Tuning the volume per atom of Nb2AsC (P6_3/mmc) by biaxial strain in the (0001) plane

This section determines, by PBEsol calculations in the unnamed plane-wave code, the biaxial strain in the (0001) plane that brings the volume per atom of Nb2AsC (P6_3/mmc) to 14.232 Å³ within 0.030 Å³. Only the settings -2.4, -1.2, 0, +1.2 and +2.4 % can be computed.

The first run, at 0 %, gives 14.030 Å³.

Present result: too low. Relevant relation: stretching a crystal usually gives it more volume. Next setting: +2.4 %. Result at +2.4 %: 14.414 Å³.

From the last two runs a linear estimate gives about +1.3 %, so the next run is at +1.2 %, the nearest setting to it. It returns 14.214 Å³.

The tolerance is met, and no further runs are needed. The search took three runs.